### Finding a target minimum direct gap among crystals of space group R3m

Among 16 crystals of space group R3m, one with a minimum direct gap of 1.218 eV (tolerance 0.060 eV) is wanted. Candidates are calculated singly with PBE in GPAW 26.7.0. The geometries used here were relaxed with PBE+D3(BJ) in a separate step. The candidates and their known mean atomic masses are listed here.

| candidate | mean atomic mass (u) |
|---|---|
| WS2 | 83 |
| ZnSnSe2 | 86 |
| WSeS | 98 |
| NbBiC2 | 81 |
| MoSeS | 69 |
| MoTeS | 85 |
| BiSbTe2Se | 133 |
| Ga2TeSe | 87 |
| GaSe | 74 |
| BiSbTeSe2 | 123 |
| InBiTeSe2 | 122 |
| GaInSe2 | 86 |
| ScInTeSe2 | 89 |
| GaS | 51 |
| MoS2 | 53 |
| GaInSeS | 74 |

The choice of candidate follows a trend seen in earlier results for crystals of space group R3m: a higher mean atomic mass mostly comes with a smaller minimum direct gap.

First, ZnSnSe2 is calculated, giving a minimum direct gap of 0.540 eV. That is too low, so a crystal with a lower mean atomic mass comes next: MoS2, with a mean atomic mass of 53 u. It gives 1.751 eV. Joining the last two results by a straight line gives a mean atomic mass of about 68 u. MoSeS, with 69 u, is nearest among those left and yields 1.649 eV. Above the target, so the search turns to a higher mean atomic mass. MoTeS, at 85 u, yields 1.259 eV. It is the crystal that was looked for, found after four runs.